Finding the pressure at which SrCaTiSnO6 (Pmmm) reaches a target band gap

Calculations with PBEsol in VASP 6.6.1 were used to determine the pressure at which SrCaTiSnO6 (Pmmm) attains a band gap of 2.996 eV, within 0.009 eV. Only the settings 0, 2.5, 5, 7.5 and 10 GPa are accessible in the present set of runs.

The first run, at 0 GPa, gives 2.902 eV. 2.5 GPa was tried next, because the first run, made at the end of the range of settings, gave a value that was too low and left candidates on one side only. It gave 2.949 eV. From a straight line through the two most recent points, the target lies at roughly 5.0 GPa. At 5 GPa, the closest setting available, we obtain 2.994 eV. Since this result is within the tolerance, no further runs were needed. In total, the search took three runs.